For W (bcc), the share of W replaced by Ta is varied until the density comes within 0.10 g/cm³ of 18.92 g/cm³, with each setting calculated in VASP at the PBEsol level. Only the settings 0, 25, 50, 75 and 100 % are available for runs.

The initial setting is 100 %, for which the calculation gives 17.00 g/cm³.

Because the first run was placed at the end of the available range and its value was too low, the search is restricted to the settings on one side. The next run uses 50 %, and 18.32 g/cm³ is obtained.

From a linear estimate based on the last two results, the target is expected near 27 %. The closest setting that can be used is 25 %, where 18.90 g/cm³ is obtained.

This result is accepted as within the tolerance, and the search is concluded.